Using PET-OMat-S in UPET, we calculate the Debye temperature of 10 crystals that contain palladium one by one until a value of 348 K, within 5 K, is found.

The mean atomic mass, known beforehand for all candidates, is given in the table below.

```
candidate    structure  mean atomic mass (u)
Pd3PtSi4        Cmc2_1                    78
MnCuPd2           Pmmm                    83
HfPdTe4          P-3m1                   133
Fe5Pd4Pt        P4/mmm                    90
Cu4AuPd3          Pmm2                    96
NiPdSi2         Pmn2_1                    55
CoPdSi           P-62m                    64
NiPdPt2Ge4          Pm                   106
Fe2Ni2Pd3Pt       Amm2                    93
CoNi4PdSi12       Cmmm                    41
```

Earlier results for crystals that contain palladium show that those with a higher mean atomic mass mostly have a lower Debye temperature. This guides the choice of candidates.

As the first candidate, Cu4AuPd3 has a Debye temperature of 280 K.

Since the result falls short of the target, the next candidate has a lower mean atomic mass. This is MnCuPd2 (83 u), which gives 310 K.

Linear estimation from the last two results points to a mean atomic mass of about 67 u. We take CoPdSi, whose mean atomic mass of 64 u is the closest available, and obtain 424 K.

A straight line through the last two results puts the target at a mean atomic mass of about 77 u. Of the remaining candidates, Pd3PtSi4 comes nearest (78 u), and it gives 349 K.

With a result matching 348 K, this crystal is the one sought, identified after four runs.